For AlSb (zinc blende), we look for the biaxial strain in the (110) plane that gives a minimum direct gap of 1.33 eV, accepting a deviation of 0.02 eV. The runs are done with the unnamed code at the PBEsol level. Each run must use one of the settings -1.5, -0.75, 0, +0.75 and +1.5 %. Other settings are not available.

The starting point is 0 %, with a result of 1.47 eV. The result lies above the target. Since one run gives no direction, we probe at -0.75 % and get 1.50 eV. The last step took us further from the target. Going to the other side, at +1.5 %, gives 1.18 eV. Drawing a straight line through the last two results, we expect the target near +0.45 %. The closest setting we can use is +0.75 %. It gives 1.33 eV. The target is reached within the tolerance after four runs, and the search is complete.